Using PET-OMat-S+D3(BJ) in UPET 0.3.1, the share of In replaced by Ga is varied until the lattice parameter a of InSb (zinc blende) lies within 0.020 Å of 6.137 Å. Runs are possible at 0, 25, 50, 75 and 100 % only, so the answer has to be one of these settings.

The first run, at 75 %, gives 6.235 Å. This is too high, and one run does not show which way to go, so a second run is made at 50 %. It gives 6.339 Å.

From a linear estimate through the last two runs, the target lies near 99 %, so the next run is at 100 %, the closest setting available. It gives 6.130 Å. With this value inside the tolerance, the search stops after three runs.